### The elastic constant C13 of crystals of space group R3m compared with a target value

Among 13 crystals of space group R3m, the question is which has an elastic constant C13 of 82 GPa, within 3 GPa. To answer it, candidates are calculated in turn with PET-OMat-S in UPET 0.3.1.

The following table collects the mean nearest-neighbour distance of the candidates from earlier calculations.

| candidate | mean nearest-neighbour distance (Å) |
|---|---|
| Ni2Cu3AgSn2 | 2.61 |
| Zr2Ti2VN5 | 2.17 |
| Ti2Al3Co3 | 2.60 |
| Si4Ge5Sn | 2.44 |
| LiYTe2 | 2.87 |
| Al2B3As5 | 2.18 |
| Al2In2AsN5 | 1.99 |
| Ge2SnPb | 2.72 |
| B2PN | 1.69 |
| CaMnSeS | 2.73 |
| ZrSiC2 | 1.99 |
| Zn3Cd2TeS4 | 2.45 |
| CdCuSe2 | 2.48 |

To choose among the candidates, we use what earlier results for crystals of space group R3m show: a larger mean nearest-neighbour distance mostly comes with a lower elastic constant C13.

The first calculation, for Ge2SnPb, gives an elastic constant C13 of 20 GPa. Since the result lies below the target, we turn to a crystal with a smaller mean nearest-neighbour distance. This is Al2B3As5, at 2.18 Å, and it gives 49 GPa. The value is too low. A smaller mean nearest-neighbour distance should help, so Al2In2AsN5 (1.99 Å) is next. Its result is 83 GPa. The search ends with this crystal, after three runs.